Searching crystals of space group I4/mcm for a target density

Which of 9 crystals of space group I4/mcm has a density of 3.5 g/cm³, within 0.4 g/cm³? We calculate the density for one candidate at a time, using PBE+D3(BJ) in VASP 6.6.1. Below is the known mean atomic mass for each candidate.

\begin{tabular}{lr}
\hline
candidate & mean atomic mass (u) \\
\hline
InH4NF4 & 20.9 \\
AlH4NF4 & 12.1 \\
SiO2 & 20.0 \\
GaH4NF4 & 16.4 \\
AuPb2 & 203.8 \\
CdGeS2 & 62.3 \\
Cd2Au & 140.6 \\
ScH4NF4 & 13.9 \\
Li2Au & 70.3 \\
\hline
\end{tabular}

For crystals of space group I4/mcm, earlier results show that the mean atomic mass and the density mostly rise together. So a higher mean atomic mass points to a higher density. I chose candidates with this in mind. Our first candidate is Cd2Au, with a calculated density of 11.3 g/cm³. Since the result is too high, we look for a lower mean atomic mass. AlH4NF4 has 12.1 u. Its result is 2.4 g/cm³. From the last two results, a straight line suggests a mean atomic mass near 28.0 u. We take InH4NF4, whose mean atomic mass is 20.9 u. The result is 3.2 g/cm³. This result is within the tolerance, so the search is over. This is the crystal we wanted.